Tuning the mean nearest-neighbour distance of BaClF (half-Heusler) through the pressure

The aim is to find the pressure at which the mean nearest-neighbour distance of BaClF (half-Heusler) reaches 2.794 Å within 0.006 Å. Each run uses LDA in VASP. Only the settings 0, 2, 4 and 8 GPa are available for calculation.

The search starts at 0 GPa, which gives 2.918 Å.

The last result was too high. The relevant physical fact is that pressure usually brings the atoms closer together. Accordingly, 2 GPa was chosen next. This run gave 2.880 Å.

A straight line through the last two runs reaches the target at about 6.5 GPa. The nearest available setting is 8 GPa, which gives 2.797 Å.

The target is met within the tolerance. The search ends with this run.